### Biaxial strain in the (0001) plane as a control parameter for the volume per atom of MgGeN2 (P3m1)

This section describes a search for the biaxial strain in the (0001) plane that brings the volume per atom of MgGeN2 (P3m1) to 12.548 Å³, with a tolerance of 0.050 Å³. All runs use r2SCAN in VASP. Calculations can be performed only at -3, -1.5, 0, +1.5 and +3 %.

The first run is made at 0 % and gives 11.993 Å³.

The next setting is +1.5 %, since the value so far is too low and stretching a crystal usually gives it more volume. The run with +1.5 % returns 12.265 Å³.

From a linear estimate based on the last two results, the target is expected near +3.1 %. The closest setting that can be used is +3 %, where 12.533 Å³ is obtained.

This result is accepted as within the tolerance, and the search is concluded.